This section seeks the share of La replaced by Y for which LaSe (rock salt) attains a lattice parameter b of 4.0445 Å, allowing a deviation of 0.0100 Å. The lattice parameter b is calculated with PBEsol using VASP. Runs were possible at 0, 33.3, 66.7 and 100 % only, and the discussion below is confined to these settings.

The search begins at 66.7 %, where the result is 4.0884 Å. As the value exceeds the target and the direction of change is not yet known, a second run is carried out at 0 %. It gives 4.2638 Å. As the last step proved to be in the wrong direction, the search turns to 100 %, on the other side, where the value is 4.0375 Å. This is sufficiently close to the target value of 4.0445 Å, and the search ends here.